### A crystal among sheets that contain aluminium with the target band gap

I went looking among 12 sheets that contain aluminium for one with a band gap of 0.60 eV (tolerance 0.08 eV), running VASP with PBEsol on one candidate after another.

The table below lists the mean nearest-neighbour distance of each candidate, which I took from earlier calculations.

| candidate | mean nearest-neighbour distance (Å) |
|---|---|
| AlP | 2.2639 |
| Al6TeSe3S2 | 2.4122 |
| AlGaIn4S6 | 2.4030 |
| AlSbTeSe2 | 2.7305 |
| Al6Te2Se3S | 2.4444 |
| Al2GaIn3S6 | 2.4112 |
| AlSbTe3 | 2.8599 |
| VAlTe2Se2 | 2.5429 |
| Al2In2SeS3 | 2.3574 |
| AlS | 2.3136 |
| AlInSeS | 2.4844 |
| Al2TeS | 2.4903 |

From what we already know about sheets that contain aluminium, a smaller band gap usually comes with a larger mean nearest-neighbour distance. That guided the next pick.

For AlSbTe3, my first calculation, I got 0.23 eV. That was too low. I tried AlSbTeSe2 next, with a mean nearest-neighbour distance of 2.7305 Å, which is smaller, and found 0.55 eV. That makes this the crystal I was after, matching 0.60 eV closely enough.